The task was to find, among 12 crystals of space group Cm that contain sulfur, one whose effective hole mass was 0.30 mₑ within 0.02 mₑ. Candidates were calculated one at a time with r2SCAN+D3(BJ) in VASP. From earlier calculations, the candidates had the following values of minimum direct gap:

| candidate | minimum direct gap (eV) |
|---|---|
| In3TeSeS | 0.9 |
| Zr2Hf3SeS9 | 1.2 |
| Al6Se5S | 1.7 |
| In4Te2SeS | 0.6 |
| W4TeSe6S | 1.4 |
| ZrHf3Se3S5 | 1.0 |
| W4TeSe4S3 | 1.3 |
| W2MoSe2S4 | 1.5 |
| WMo3S8 | 1.6 |
| W2Mo2Se5S3 | 1.4 |
| Sb4Te4SeS | 0.6 |
| W3MoTeS7 | 1.7 |

Among crystals of space group Cm that contain sulfur, earlier results had shown that the effective hole mass was mostly larger where the minimum direct gap was larger. We used this to pick candidates.

1. The search began with W4TeSe6S, at 0.88 mₑ.
2. To bring the value down, we picked Sb4Te4SeS, with a smaller minimum direct gap of 0.6 eV, and obtained 0.27 mₑ.
3. Since the result was too low, we chose In3TeSeS, with a larger minimum direct gap of 0.9 eV. It gave 0.29 mₑ.

With this result the crystal was identified, and the search was complete.